Which of the crystals of three elements has the mean nearest-neighbour distance I want?

The question now is which of 9 crystals of three elements has a mean nearest-neighbour distance of 2.42 Å, to within 0.02 Å. I calculate the mean nearest-neighbour distance with r2SCAN in the unnamed plane-wave code, one candidate at a time.

I already know the mean atomic mass of all candidates. Here it is:

| candidate | structure | mean atomic mass (u) |
|---|---|---|
| HgSO4 | F-43m | 49 |
| ZrMoN2 | P4/mmm | 54 |
| Cu2GeS3 | Cm | 49 |
| ZrGeO4 | I4_1/amd | 38 |
| Ti3Cr2N5 | C2/m | 32 |
| BiVO4 | Cmmm | 54 |
| GaIn2Sb3 | I-4m2 | 111 |
| GaInS3 | R3c | 56 |
| Zr4CN3 | P4/mmm | 52 |

I rely on a pattern seen earlier for crystals of three elements: those with a higher mean atomic mass mostly show a larger mean nearest-neighbour distance.

Starting with BiVO4, I get 1.94 Å. Since the value lies below the target, I choose a crystal with a higher mean atomic mass. This is GaIn2Sb3 (111 u), which gives 2.76 Å. Since the value lies above the target, I choose a crystal with a lower mean atomic mass. This is GaInS3 (56 u), which gives 2.41 Å. This is near enough to 2.42 Å, and I take this crystal as the one sought.